The question is simple to state: what strain along a shortest lattice vector under uniaxial stress gives Mo2Se3S (single layer) a minimum direct gap of 1.578 eV, to within 0.007 eV? Calculations with r2SCAN in VASP 6.6.1 provide the answer. For the structures themselves I relied on a prior relaxation with PBEsol. The settings at which I am able to carry out runs are 0, +0.8, +1.6 and +3.2 %.

At 0 % the calculation gives 1.713 eV. Since I began at an extreme setting and the value was too high, every remaining candidate lies on one side of it. I therefore move to +1.6 % and obtain 1.653 eV. From the last two runs, a straight line suggests about +3.60 %. I take +3.2 %, the nearest available setting, which gives 1.582 eV. The result is close enough to the target, so I end the search after three runs.